# Lattice parameter a of Si3GeC6 (R3m) versus pressure: search for a target value

For Si3GeC6 (R3m), the pressure giving a lattice parameter a of 2.788 Å (within 0.002 Å) is determined by GFN1-xTB calculations in tblite. Calculations are available only at 0, 2, 4 and 8 GPa.

We start at 0 GPa and obtain 2.805 Å. The value so far is too high. Since pressure usually shortens the lattice parameters, the next setting is 4 GPa, which gives 2.784 Å. With the target bracketed by 0 GPa and 4 GPa, the run at 2 GPa gives 2.793 Å. No available setting reaches the target of 2.788 Å within tolerance. The results for the neighbouring settings 2 GPa and 4 GPa bracket it, but neither is close enough. The closest is 4 GPa, with 2.784 Å, and a straight line between the two results reaches the target at about 3.1 GPa.

The runs, listed in the order in which they were made:

| pressure (GPa) | a (Å) |
|---|---|
| 0 | 2.805 |
| 4 | 2.784 |
| 2 | 2.793 |